Among 11 crystals that contain aluminium, we look for one with a band gap of 0.92 eV, within 0.10 eV, calculating each candidate separately with PBE in CP2K. Structural relaxation was done beforehand, with PBEsol. The table below lists the mean atomic mass of each candidate, which is already known.

```
candidate          mean atomic mass (u)
LaAl2BiO6 (I-42m)                 49.78
Al2CuPt (P-3m1)                   78.15
ScAl2GaN4 (R-3m)                  28.08
La2ScAlO6 (I4/m)                  44.58
AlInAg2O4 (P-31m)                 52.69
AlN (zinc blende)                 20.49
AlCd2Ru (Pm)                      88.22
Al4GaInSb6 (P3m1)                 85.25
InAlN2 (Pmmn)                     42.45
YAl3In2N6 (Cm)                    40.29
Al2Pt9Ge (P4/mmm)                156.86
```

Within crystals that contain aluminium, those with a higher mean atomic mass have mostly shown a smaller band gap in earlier results, and this guides the search.

1. For ScAl2GaN4, the first candidate, the calculated band gap is 1.26 eV.
2. Since the value is too high, we turn to YAl3In2N6, with a higher mean atomic mass of 40.29 u. The result is 1.58 eV.
3. The result for YAl3In2N6 moved away from the target, against the rule of thumb, so the mean atomic mass does not account for everything. The search goes on. Since the value is too high, we turn to AlInAg2O4, with a higher mean atomic mass of 52.69 u. The result is 0.95 eV.

This is the crystal that was sought, and no further candidates need to be checked.